Our task is to find the biaxial strain in the (0001) plane that brings the c-axis product of resistivity and mean free path of WC (WC type) to 32.8 ×10⁻¹⁶ Ω m², within 0.3 ×10⁻¹⁶ Ω m². Each trial is a calculation with PBEsol, run in GPAW 26.7.0. Not every setting can be computed. The runs are limited to 0, +1, +2 and +3 %.

Our first run is at +2 %. It yields 31.9 ×10⁻¹⁶ Ω m². That is too low. One run does not show which way to go, so a second run follows at +3 %. It gives 33.4 ×10⁻¹⁶ Ω m². We have now tried +2 % and +3 %, which sit next to each other among the settings. Their results lie on either side of 32.8 ×10⁻¹⁶ Ω m², but neither is close enough. The best we can report is +3 %, with 33.4 ×10⁻¹⁶ Ω m². A straight line between the two points meets the target at roughly +2.6 %.